Aim: the pressure that brings the lattice parameter c of SiGe8C7 (P3m1) to 29.10 Å, within 0.03 Å. Method: r2SCAN+rVV10 in VASP 6.6.1. The protocol allows runs at 0, 0.5, 1, 1.5 and 2 GPa and at no other settings.

Run 1 is at 0 GPa. It gives 29.50 Å. So far the value is too high. It is known that pressure usually shortens the lattice parameters. I therefore choose 1 GPa as the next setting and obtain 29.21 Å. Drawing a straight line through the last two runs puts the target at roughly 1.38 GPa. I take 1.5 GPa, the nearest available, and get 29.11 Å. The result lies within the tolerance. I end the search after three runs.